Searching among crystals that contain antimony for a given minimum direct gap

Among 10 crystals that contain antimony, the aim is to find one whose minimum direct gap is 5.1 eV, within 0.1 eV. Each candidate is calculated in turn with PW91 using FLEUR. Before these calculations, the structures were relaxed with a different method, PBEsol. Already available for all candidates is the mean atomic mass, listed here:

| candidate | structure | mean atomic mass (u) |
|---|---|---|
| Al3InSb2As2 | Pmm2 | 73.6 |
| Ga3SbP2 | I-4m2 | 65.5 |
| Ba2LaSbO6 | C2/m | 63.1 |
| Ca3SbN | Pm-3m | 51.2 |
| NaSbF6 | Fm-3m | 32.3 |
| Al2InSbP2 | P3m1 | 58.7 |
| TaPbSbO6 | F-43m | 67.3 |
| CaTaSbO6 | F-43m | 48.8 |
| Al4SbAs2P | Pmm2 | 51.3 |
| AlGa2Sb3 | I-4m2 | 88.6 |

Among crystals that contain antimony, a higher mean atomic mass has mostly gone with a smaller minimum direct gap in earlier results, and the search uses this as a guide. Starting with Ga3SbP2, the minimum direct gap comes out at 0.5 eV. Since the value is too low, the search turns to a lower mean atomic mass, choosing NaSbF6 (32.3 u). It gives 5.1 eV. This is the crystal the search was looking for, found after two runs.